### Worked example: searching crystals that contain sodium for a given band gap

We are given 13 crystals that contain sodium and need one with a band gap of 3.0 eV, to within 0.1 eV. Candidates are calculated one by one using r2SCAN+rVV10 in VASP.

Here are the candidates together with their mean nearest-neighbour distance, taken from earlier calculations.

```
candidate   structure  mean nearest-neighbour distance (Å)
NaAlSi         P4/nmm                               2.7339
NaInS2           R-3m                               2.6946
NaHf2BiO6       Fm-3m                               2.1998
NaPb3          P4/mmm                               3.3929
NaCuCl2          R-3m                               2.6031
NaBiS2       I4_1/amd                               2.8090
Na3Sb        P6_3/mmc                               3.0946
Na8S3O          Pm-3m                               2.6000
Na2TaNbO6          C2                               2.0349
Na2Se3         Cmc2_1                               2.6550
Na3SbO4         P-43n                               2.0490
Na4PtRuSb4       C2/m                               2.8287
NaSn2As2         R-3m                               2.7587
```

Earlier results for crystals that contain sodium show that those with a larger mean nearest-neighbour distance mostly have a smaller band gap. This guides the choice of the next candidate.

1. Starting with Na4PtRuSb4, the calculation gives a band gap of 0.0 eV.
2. Too low, then. Next is Na2TaNbO6, whose mean nearest-neighbour distance of 2.0349 Å is smaller, and it yields 4.3 eV.
3. The last two results, joined by a straight line, point to a mean nearest-neighbour distance of about 2.2749 Å. Nearest among those left is NaHf2BiO6 (2.1998 Å), which yields 1.4 eV.
4. Next, a linear estimate gives a mean nearest-neighbour distance of about 2.1088 Å, and Na3SbO4, with 2.0490 Å, is the closest candidate left. It gives 2.9 eV.

Since this crystal meets the target, the search is complete after four runs.